LiF (wurtzite): biaxial strain in the (0001) plane required for a target band gap

The band gap of LiF (wurtzite) is to be brought to 10.50 eV (tolerance 0.02 eV) by varying the biaxial strain in the (0001) plane. Each run uses PBE0@PBE in GPAW 26.7.0. All structures had been relaxed with PBEsol prior to the calculations. Available settings for the runs: -2, -1, 0, +1 and +2 %. No other values can be run.

Run 1, at 0 %, gives 10.64 eV.

Result too high, direction unknown from one point. Run at +1 % gives 10.56 eV.

A linear estimate gives about +1.8 %. Run at +2 %, nearest possible: 10.51 eV.

The target was 10.50 eV, and this result is within tolerance. Done.